**Finding the pressure that gives W3MoSi8 (C2/m) a chosen lattice parameter c**

At which pressure does the lattice parameter c of W3MoSi8 (C2/m) come to 8.457 Å, within 0.004 Å? The following runs with PBE in CP2K settle this. The available settings are 0, 2, 4 and 8 GPa. Calculations at any other setting cannot be requested.

Our first setting is 2 GPa. The result is 8.477 Å. The current value is too high. Since pressure usually shortens the lattice parameters, the next setting has to lie on the side that corrects this, which is 4 GPa. It gives 8.455 Å. With that, the target is reached within the tolerance and the workflow stops. An interpolation between the runs puts the exact value of 8.457 Å at about 3.82 GPa.